The target is a lattice parameter c of 5.0802 Å for ZrHf (WC type), within 0.0030 Å. I varied the pressure and calculated each setting with r2SCAN in GPAW 26.7.0. At the moment the only settings I can compute are 0, 1.5, 3 and 4.5 GPa.

Starting at 0 GPa, I got 5.1044 Å.

Right now the value is too high. Since pressure usually shortens the lattice parameters, I moved to 3 GPa. The value there is 5.0610 Å.

A straight line through the last two runs reaches the target at about 1.7 GPa. The nearest available setting is 1.5 GPa, which gives 5.0820 Å.

This one is within the tolerance. The search is finished.